## The in-plane stress of AlGa2Sb3 (P3m1) as a function of biaxial strain in the (0001) plane

A series of PBE calculations in VASP was undertaken to establish the biaxial strain in the (0001) plane at which the in-plane stress of AlGa2Sb3 (P3m1) lies within 0.2 GPa of 0.9 GPa. Only the settings -1.6, -0.8, +0.8 and +1.6 % are open to calculation in the present work.

The initial run was made at −1.6 % and produced −1.9 GPa. The value obtained so far is too low. Since more stretching needs more tensile stress, the next run was made at −0.8 %, which gives −0.9 GPa. A straight line through the last two runs reaches the target at about +0.64 %. The nearest available setting is +0.8 %, which gave 0.8 GPa. This value agrees with the target of 0.9 GPa within the tolerance, and the search ends here.